We search 12 crystals of space group P2_1/m that contain sulfur for one with a mean nearest-neighbour distance of 2.4281 Å, within 0.0200 Å. Each candidate is calculated in turn with PET-MAD-S 1.6+D3(BJ) in UPET 0.3.1.

We already know the mean atomic mass of all candidates. It is listed here.

```
candidate  mean atomic mass (u)
Mo2TeSe2S                  84.9
Mo2SeS3                    61.2
WMoSe3S                    91.5
W2SeS3                     90.5
SnSeS                      76.6
HfS3                       68.7
Sb2SeSI2                  101.4
TiS3                       36.0
ZrS3                       46.9
NaHS                       18.7
HfS2                       80.9
Sb4Se3S3                   82.0
```

Earlier work on crystals of space group P2_1/m that contain sulfur shows that their mean nearest-neighbour distances mostly grow with their mean atomic masses, so the mean atomic mass of a candidate is a fair guide to its mean nearest-neighbour distance. The first candidate is ZrS3, and its mean nearest-neighbour distance comes out as 2.3346 Å. That falls short. A crystal with a higher mean atomic mass is next, namely Mo2SeS3 at 61.2 u, giving 2.4225 Å. This crystal is the one we were looking for.